### Screening of crystals of space group Pm for a given formation energy

Calculations with PBE+D3(BJ) in GPAW 26.7.0 were used to find which of 12 crystals of space group Pm has a formation energy of −0.9646 eV/atom, within 0.0500 eV/atom. We calculated one candidate at a time.

Previous calculations give the volume per atom of all candidates. They are summarised in the table that follows.

\begin{tabular}{lr}
\hline
candidate & volume per atom (Å³) \\
\hline
ZrTiSe2S2 & 21.11 \\
Bi4Te5Se & 32.58 \\
W3SnSe2S6 & 19.34 \\
HfPdTe2Se2 & 23.88 \\
As4Se3SI4 & 27.65 \\
GeSnTe2S2 & 25.04 \\
Ga8Te3Se3S2 & 25.89 \\
WMo3Te7Se & 23.65 \\
TiPtTe2Se2 & 22.64 \\
Ta2Mo2Se3S5 & 18.96 \\
TaW3Se6S2 & 19.46 \\
ZrHf3Se2S6 & 22.34 \\
\hline
\end{tabular}

The search is guided by a trend seen in earlier results for crystals of space group Pm. In these, a larger volume per atom is mostly accompanied by a higher formation energy. We started with WMo3Te7Se, which gave −0.2432 eV/atom. With the result above the target, we turned to Ta2Mo2Se3S5, whose volume per atom of 18.96 Å³ is smaller. It yielded −0.9529 eV/atom. It is therefore the crystal that was looked for. The search required two runs.